Using LDA in CP2K 2026.2, we search for the share of In replaced by Ga that gives InSbTe3 (single layer) a film height of 7.030 Å, within 0.004 Å. The choice is limited to 0, 33.3, 66.7 and 100 %, because runs were possible only at these settings.

Starting at 0 % gives a value of 7.058 Å. With the first run at the limit of the range and its value too high, only the settings on the far side were left to try. 66.7 % came next and gave 7.005 Å.

A straight line through the last two runs reaches the target at about 35 %. The nearest available setting is 33.3 %, which gives 7.029 Å. This meets the target within the tolerance, which ended the search.